For AlAg (R-3m), we look for the share of Ag replaced by Ni that gives a volume per atom of 17.1 Å³ within 0.2 Å³, using PBE calculations in the unnamed code. The setup permits runs at 0, 25, 50, 75 and 100 %. No intermediate or further settings enter the calculation.

The first run, at 100 %, gives 12.6 Å³. The value from the first run is too low. That run used an extreme setting, so the search moves to the one side left open and tries 75 %. The result is 13.6 Å³. The direction is right and the step too small. We run next at 50 %, which yields 14.6 Å³. Not far enough yet. The next run goes on to 25 % and returns 15.7 Å³. The last step goes the right way but not far enough, so we continue to 0 %. It gives 17.0 Å³. This lies within the tolerance, and the search ends after five runs.